The question in this part is which of 9 crystals of space group R3m has a maximum zone-centre phonon frequency without LO shift of 220.9 cm⁻¹, within 20.0 cm⁻¹, where the maximum zone-centre phonon frequency without LO shift is calculated for one candidate at a time with PET-OMat-S in UPET.

The table below gives the volume per atom for each candidate, taken from earlier calculations.

```
candidate   volume per atom (Å³)
AlGa2BSb4                 27.092
Al5Sb3As2                 27.483
Cd5Te4Se                  35.023
HfTiN2                    13.481
Si4SnC5                   11.605
Li2Cd2SbN                 19.075
Zn3Cd2SeS4                23.146
BaHfBiSb                  33.527
Y2Sc2GaN5                 12.432
```

Previous results for crystals of space group R3m reveal a tendency for a larger volume per atom to accompany a lower maximum zone-centre phonon frequency without LO shift, and the candidates were chosen with this in mind.

Starting with AlGa2BSb4, the maximum zone-centre phonon frequency without LO shift comes out as 520.9 cm⁻¹.

The value is above the target, so the search moves to a candidate with a larger volume per atom. This is BaHfBiSb, whose volume per atom is 33.527 Å³, and it gives 131.5 cm⁻¹.

As this is too low, a crystal with a smaller volume per atom was needed, so Al5Sb3As2 (volume per atom of 27.483 Å³) came next and gave 355.6 cm⁻¹.

After three runs, the search ends without a match. Judging from the results so far and the rule that guided the search, the crystal we are looking for should have a volume per atom between 27.483 Å³ and 33.527 Å³, yet none of the candidates still untried falls in that range. The closest result came from BaHfBiSb, with 131.5 cm⁻¹.